The elastic constant C44 of 15 crystals that contain molybdenum is calculated one candidate at a time, with PET-OMat-S in UPET, until one comes within 5 GPa of 127 GPa.

For each candidate, the volume per atom has been determined in earlier calculations:

\begin{tabular}{lrr}
\hline
candidate & structure & volume per atom (Å³) \\
\hline
Ta2WMo3 & P4/mmm & 16.542 \\
TiMoSi2 & P-6m2 & 14.999 \\
Ta3MoO6 & R3 & 11.663 \\
TaMo2 & P4/mmm & 16.490 \\
Li12CrMoN8 & P-4m2 & 9.569 \\
Ga3Mo2 & P4/m & 15.535 \\
ZrMo2 & cubic Laves & 18.387 \\
VMoN2 & R-3m & 9.482 \\
NbMo2CN2 & P3m1 & 10.605 \\
HfMo2N3 & P-3m1 & 10.677 \\
ZrNb2Mo3N6 & P3m1 & 10.874 \\
Rb4MoSe4 & P-43m & 38.344 \\
CoRuMo4 & R-3m & 16.430 \\
TiV3Mo8 & P-4m2 & 16.432 \\
TiMoSi & P3m1 & 16.122 \\
\hline
\end{tabular}

Previous results for crystals that contain molybdenum show volume per atom and elastic constant C44 varying in opposite directions in most cases, those with a larger volume per atom having a lower elastic constant C44. This was used to direct the search.

CoRuMo4 is calculated first and gives 29 GPa. The value falls short of the target. The next candidate therefore has a smaller volume per atom: VMoN2, at 9.482 Å³, which gives 142 GPa. From the last two results, a linear estimate gives a volume per atom of roughly 10.404 Å³. The nearest remaining candidate, NbMo2CN2, has 10.605 Å³ and gives 168 GPa. The result for NbMo2CN2 moved away from the target, contrary to the rule of thumb, so the volume per atom does not alone determine the outcome. The search continues. To lower the result, a candidate with a larger volume per atom is selected: TiMoSi (16.122 Å³), giving 55 GPa. A linear estimate based on the two most recent results suggests a volume per atom near 12.607 Å³. Calculated next is Ta3MoO6, the nearest remaining at 11.663 Å³, giving 127 GPa. Its value lies within the tolerance, and it is thus the crystal sought.